Among 11 crystals of 5 elements, a maximum zone-centre phonon frequency without LO shift of 1231.22 cm⁻¹ (tolerance 30.00 cm⁻¹) is sought. Each candidate is calculated in turn with SevenNet-l3i5 using SevenNet 0.13.0. Known values of mean atomic mass for the candidates:

```
candidate,structure,mean atomic mass (u)
Li2In2Sn2Sb3As,Fmm2,92.11
BaSrTaInO6,F-43m,61.67
HfTiInCuO6,R3,50.07
BaSrYTaO6,F-43m,59.08
BaZrNbPbO6,F-43m,62.47
HfAl2Cu2SnO8,Imm2,43.30
SrCrPbBiSe6,F-43m,102.96
Na2Pb6BiSbO12,R-3,82.36
Li2Hg2Sn2Sb3As,Fmm2,109.27
KBe2BCl2O3,R32,20.76
Li4Ti2SiSnO10,P-4m2,23.90
```

Trend from earlier results, limited to crystals of 5 elements: higher mean atomic mass, mostly lower maximum zone-centre phonon frequency without LO shift. Candidates are picked accordingly. The search starts with BaSrTaInO6, which gives 813.15 cm⁻¹. Since the value is below the target, a candidate with a lower mean atomic mass follows: Li4Ti2SiSnO10, at 23.90 u. Result: 876.31 cm⁻¹. Too low. The next choice is KBe2BCl2O3, whose mean atomic mass is lower at 20.76 u. It yields 1241.60 cm⁻¹. It matches the target of 1231.22 cm⁻¹. Search complete after three runs.